To find the pressure that brings the mean nearest-neighbour distance of Y (hcp) to 3.5563 Å (tolerance 0.0090 Å), we ran a series of r2SCAN calculations in GPAW 26.7.0. Within this study, runs can be made at 0, 2, 4 and 8 GPa and at no other setting.

At 2 GPa, the initial calculation yields 3.5035 Å. At this stage the result was too low. It is known that pressure usually brings the atoms closer together, so 0 GPa was chosen next, giving 3.5600 Å. This lies within the tolerance, and the search for 3.5563 Å ended after two runs.